Matching a target Young's modulus within crystals that contain bismuth

Which of 15 crystals that contain bismuth has a Young's modulus of 58.5 GPa, within 3.0 GPa? I calculate the Young's modulus one candidate at a time with PBE in SIESTA 5.4.2.

I start from the mean nearest-neighbour distances of the candidates, which earlier calculations provide:

```
candidate           mean nearest-neighbour distance (Å)
Cs2InBiBr6 (Fm-3m)                               3.1572
InBi (zinc blende)                               2.9766
Sc2BiBrO4 (P4/mmm)                               2.2011
Sr6BiSbN2 (Fm-3m)                                2.8316
LuBi (rock salt)                                 3.1149
ScBi (rock salt)                                 3.0229
PdPtBiSb (P3m1)                                  2.8019
AlIn2Bi3 (P3m1)                                  2.8810
AuBi2 (fluorite)                                 3.0830
Mg3Bi (Cu3Au type)                               3.2700
GaBi (zinc blende)                               2.8114
CuBiO3 (R-3c)                                    1.9740
TaCd2BiO6 (R-3)                                  2.0941
Li2MgBi (P4/mmm)                                 3.1192
GaBi3Br3 (Pm-3m)                                 3.0887
```

Earlier results for crystals that contain bismuth show that those with a larger mean nearest-neighbour distance mostly have a lower Young's modulus. I use this to guide the choice.

Starting with LuBi, I obtain 84.1 GPa. The result is above the target. Next is Mg3Bi, whose mean nearest-neighbour distance is larger at 3.2700 Å. It gives 39.9 GPa. The linear estimate from the last two runs is a mean nearest-neighbour distance near 3.2047 Å. The closest remaining candidate is Cs2InBiBr6, at 3.1572 Å. It gives 19.0 GPa. For Cs2InBiBr6, the value went the wrong way, which shows that the mean nearest-neighbour distance is only part of the picture. Since the value falls short, I move to a smaller mean nearest-neighbour distance and choose Li2MgBi (3.1192 Å). The result is 60.4 GPa. This crystal fits the requirement. Search complete.